## Finding the biaxial strain in the (0001) plane that gives MgSO (R3m) a chosen band gap

The question here is at which biaxial strain in the (0001) plane the band gap of MgSO (R3m) reaches 0.757 eV, within 0.010 eV. We answer it with HSE06 calculations in VASP 6.6.1. The crystal structures had been relaxed with PBEsol before these calculations. Only the settings -0.8, 0, +0.8 and +1.6 % can be computed, and the search is restricted to these values.

A first run at +0.8 % yields 0.679 eV. The result lies below the target, but a single run says nothing about the direction. A second run at 0 % gives 0.591 eV.

From the last two runs, a linear estimate gives about +1.51 %. At +1.6 %, the nearest available setting, the result is 0.762 eV. With this result inside the tolerance, the search is complete. It took three runs in total.